Which share of Al replaced by Ga gives AlAgSe2 (P-4m2) the wanted maximum zone-centre vibration frequency

The question for AlAgSe2 (P-4m2) is which share of Al replaced by Ga gives a maximum zone-centre vibration frequency of 260.6 cm⁻¹ within 6.0 cm⁻¹. Runs with PBEsol in the unnamed code settle it. Only the settings 0, 33.3, 66.7 and 100 % can be computed, and the search is restricted to them.

The search begins at 66.7 %, which gives 346.0 cm⁻¹. This is too high, and one run does not show which way to go. A second run at 0 % gives 385.2 cm⁻¹. Since the last step moved away from the target, we try 100 % on the other side. The result is 259.2 cm⁻¹. The result is close enough to 260.6 cm⁻¹, and no further runs are needed.